To identify the pressure giving a volume per atom of 9.628 Å³ (tolerance 0.010 Å³) for TiMoN2 (P-6m2), we performed PBEsol calculations in SIESTA 5.4.2 at several settings. Runs are available at 0, 3, 6 and 9 GPa and at no other settings.

The initial setting of 0 GPa results in 9.711 Å³.

The current value is too high. As pressure lowers the volume per atom, the appropriate next setting is 3 GPa, and this yields 9.623 Å³.

As this falls within the tolerance, the search stops, having taken two runs in total.